Among 11 crystals that contain chlorine, one is sought whose density lies within 0.200 g/cm³ of 3.365 g/cm³. The density is obtained candidate by candidate from PBE calculations in VASP 6.6.1.

The candidates and their known mean atomic masses are listed here.

| candidate | structure | mean atomic mass (u) |
|---|---|---|
| Ga2Cl | antifluorite | 58.3 |
| Zr3Cl | Cu3Au type | 77.3 |
| TiCuCl2 | P-3m1 | 45.6 |
| Al3Cl | Cu3Au type | 29.1 |
| WCl | P3m1 | 109.6 |
| RuH2Cl | P6/mmm | 34.6 |
| ZnCl4 | P6/mmm | 41.4 |
| ZrCl5 | P6/mmm | 44.7 |
| NaFeCl3 | cubic perovskite | 37.0 |
| TiCl2F | P4/mmm | 34.4 |
| B3N2Cl | P6/mmm | 16.0 |

For crystals that contain chlorine, earlier calculations indicate that the density is mostly higher where the mean atomic mass is higher. The selection of candidates follows this trend.

For NaFeCl3, the first candidate, the density comes out at 2.631 g/cm³. The result falls short of the target. The next candidate is therefore TiCuCl2, whose mean atomic mass is higher at 45.6 u, and it yields 3.779 g/cm³. Linear estimation from the last two results points to a mean atomic mass near 42.5 u. ZnCl4, whose mean atomic mass is 41.4 u, is the closest left, and it gives 1.387 g/cm³. The value lies below the target, so ZrCl5, whose mean atomic mass of 44.7 u is higher, is calculated next, giving 3.426 g/cm³. The result falls within the tolerance of the target, so this is the crystal being sought.